Search over the strain along [1-100] under uniaxial stress for GaInN2 (P3m1), target maximum zone-centre phonon frequency without LO shift 662.7 cm⁻¹, tolerance 0.4 cm⁻¹. Method PET-MAD-S 1.6, program UPET. Available settings for the runs: -1.5, -0.75, 0, +0.75 and +1.5 %. No other values can be run.

Starting at +1.5 %, the result is 656.4 cm⁻¹. The starting setting was the end of the available range, and its value was too low. The search can move in one direction only. Next: +0.75 %, giving 658.6 cm⁻¹. From a linear estimate through the last two points, the target lies at about -0.65 %. The nearest setting available is -0.75 %, which gives 662.8 cm⁻¹. The target was 662.7 cm⁻¹, and this result is within tolerance. Done.